**Progress on finding the pressure that gives B (R-3m) the wanted minimum direct gap**

Using HSE06@PBE in GPAW, we searched for the pressure that brings the minimum direct gap of B (R-3m) to 2.095 eV, with a tolerance of 0.010 eV. Structural relaxation had already been carried out with PBEsol before these values were calculated. Our runs are restricted to 0, 2.5, 5, 7.5 and 10 GPa, which means any answer must come from among these points.

We began at 0 GPa and obtained 2.278 eV.

After the first run, made at an extreme of the range, came out too high, the direction of the search was fixed, and the following run at 5 GPa produced 2.165 eV.

A linear estimate from the latest two points places the target at roughly 8.1 GPa, and the run at the nearest setting, 7.5 GPa, returned 2.114 eV.

The value moved toward the target but did not reach it, so we pushed on to 10 GPa and obtained 2.065 eV.

The search ended without a setting that meets the tolerance. The target of 2.095 eV lies between the results for the neighbouring settings 7.5 GPa and 10 GPa, but neither comes close enough, and the nearer of the two is 7.5 GPa with 2.114 eV. A straight line between the two results reaches the target at about 8.5 GPa.

The table below lists all runs described so far, in the order in which they were made.

| pressure (GPa) | minimum direct gap (eV) |
|---|---|
| 0 | 2.278 |
| 5 | 2.165 |
| 7.5 | 2.114 |
| 10 | 2.065 |